# Finding the right biaxial strain in its plane for the band gap of Mo2Se3S (single layer)

Our aim was to tune the biaxial strain in its plane until the band gap of Mo2Se3S (single layer) came within 0.02 eV of 2.49 eV. All runs were done in GPAW 26.7.0 with PBE0@PBE. The structures we used were relaxed beforehand with a different method, r2SCAN. The calculations could be done at -1.5, -0.75, 0, +0.75 and +1.5 % only.

At 0 %, the result is 2.68 eV. This is too high, and one run cannot tell us which way to go, so we tried −0.75 % next. It gives 2.76 eV. The linear estimate from the last two runs is about +1.78 %. We used +1.5 %, the nearest available setting, which gives 2.49 eV. This meets the target of 2.49 eV within the tolerance, which ends the search.